# A search among crystals that contain aluminium for a prescribed minimum direct gap

Which of 9 crystals that contain aluminium has a minimum direct gap of 2.52 eV, within 0.04 eV? The candidates are calculated one by one with rSCAN in GPAW. The calculations were performed on structures relaxed beforehand with r2SCAN. The mean atomic mass of each candidate is already known and is listed below.

| candidate | mean atomic mass (u) |
|---|---|
| AlAgS2 (P-4m2) | 50 |
| CaTiAl2O6 (R32) | 24 |
| AlAgTe2 (P-4m2) | 98 |
| BaTiAl2O6 (R32) | 34 |
| GaAlSb2 (Pmc2_1) | 85 |
| AlIn2AsP2 (P3m1) | 66 |
| AlAgSe2 (P-4m2) | 73 |
| Al2GaInP4 (P3m1) | 45 |
| Al2InAsP2 (Imm2) | 51 |

In earlier results for crystals that contain aluminium, the mean atomic mass and the minimum direct gap mostly move in opposite directions: a higher mean atomic mass goes with a smaller minimum direct gap. This is used to select candidates.

The search begins with AlIn2AsP2, which gives 1.07 eV.

Since the value is too low, a candidate with a lower mean atomic mass follows, namely BaTiAl2O6 with 34 u. The calculation gives 1.90 eV.

With the value too low, CaTiAl2O6 is chosen next for its lower mean atomic mass of 24 u. Its result is 2.49 eV.

This crystal is therefore the one sought, and the search ends.